Goal: among 10 crystals of space group Pmm2 that contain arsenic, one with a band gap of 1.8 eV, within 0.1 eV. The band gap is calculated per candidate with PBE0@PBE in GPAW 26.7.0. The geometries used here come from earlier relaxations with PBEsol.

Below, the candidates are listed with their known mean atomic mass.

| candidate | mean atomic mass (u) |
|---|---|
| GaInAsP | 72.61 |
| Al3InAs2P2 | 50.94 |
| AlIn3As4 | 83.89 |
| Al4As3P | 45.46 |
| Al5GaAs6 | 54.51 |
| Al5InAs4P2 | 50.95 |
| Al2Ga4AsP5 | 46.89 |
| LuGaAsP | 87.65 |
| AlInAsP | 61.92 |
| Ga3InAs2P2 | 66.97 |

Within crystals of space group Pmm2 that contain arsenic, earlier results show that the band gap is mostly smaller when the mean atomic mass is higher. Candidates are chosen with this in mind.

We start with Al2Ga4AsP5 and obtain a band gap of 2.8 eV.

The result exceeds the target. We pick a crystal with a higher mean atomic mass, GaInAsP at 72.61 u, and obtain 1.6 eV.

A straight line through the last two results puts the target at a mean atomic mass of about 68.32 u. Of those left, Ga3InAs2P2 comes nearest (66.97 u), and it gives 2.1 eV.

This search ends after three runs with no match for the target of 1.8 eV. By the search rule, the mean atomic mass of the wanted crystal should lie between 66.97 u and 72.61 u. No candidate left on the list has a mean atomic mass there. The best result so far was that of GaInAsP, at 1.6 eV.